The aim here is a volume per atom of 31.483 Å³ for Zn4CdTe5 (I-4m2), accurate to 0.020 Å³, and the setting to vary is the biaxial strain in the (001) plane. All runs use MACE-MPA-0 in MACE 0.3.16. We should keep in mind that runs can only be made at the following settings: 0, +0.5, +1 and +1.5 %.

A first run at +1 % yields 31.373 Å³. The value so far is too low. Since stretching a crystal usually gives it more volume, the next setting should lie on the side this indicates, and so we take +1.5 %, which gives 31.484 Å³. The result is close enough to the target of 31.483 Å³, and no further runs are needed.